Target for this search: a formation energy of -0.3739 eV/atom, within 0.0200 eV/atom, among 11 crystals that contain zinc. Candidates are calculated in turn with PBEsol in the unnamed plane-wave code. Listed here is mean nearest-neighbour distance for the candidates, as found in earlier calculations.

| candidate | structure | mean nearest-neighbour distance (Å) |
|---|---|---|
| Ti6ZnAlC2 | P4/mmm | 2.2337 |
| ZnCuAgSnS4 | I-4 | 2.3325 |
| Zn5Cd2Ni5 | P-3m1 | 2.4938 |
| Zn4CdTeSe4 | Imm2 | 2.4868 |
| ZnAlPSe | R3m | 2.3641 |
| ZnCd2Te3 | Cm | 2.7022 |
| Zn2InN | R-3m | 2.3213 |
| Mg2ZnCuO4 | Pm | 1.9333 |
| TiZnCu2Se2S2 | Aem2 | 2.2845 |
| Zn2CdHgTe2Se2 | Pc | 2.5350 |
| ZnAu2SnSe3S | Cm | 2.4236 |

In earlier results for crystals that contain zinc, mean nearest-neighbour distance and formation energy mostly rise together: a larger mean nearest-neighbour distance goes with a higher formation energy. This guides the choice.

A first calculation on Mg2ZnCuO4 yields -1.7363 eV/atom.

Too low. Next is Zn4CdTeSe4, whose mean nearest-neighbour distance of 2.4868 Å is larger, with a result of -0.5783 eV/atom.

Next, Zn2CdHgTe2Se2 is chosen, since its mean nearest-neighbour distance of 2.5350 Å lies nearest to the 2.5845 Å given by a straight line through the last two results. It gives -0.4114 eV/atom.

Since the result is too low, ZnCd2Te3 is chosen next for its larger mean nearest-neighbour distance of 2.7022 Å, and it gives -0.3782 eV/atom.

This crystal is the one that was looked for, and the search ends here.